Calculations with PBEsol in GPAW are used to find the biaxial strain in the (0001) plane at which the volume per atom of CdCoO2 (R-3m) comes to 11.02 Å³, allowing a deviation of 0.01 Å³. It should be understood that results can be obtained solely at 0, +1.2, +2.4 and +3.6 %.

Starting at 0 %, one obtains 10.93 Å³. The next run uses +2.4 % and gives 11.10 Å³. This setting was chosen because the value so far was too low, and stretching a crystal usually gives it more volume.

A straight line through the last two runs reaches the target at about +1.3 %. The nearest available setting is +1.2 %, which gives 11.02 Å³. The target is reached at +1.2 %, with 11.02 Å³. A total of three runs was needed.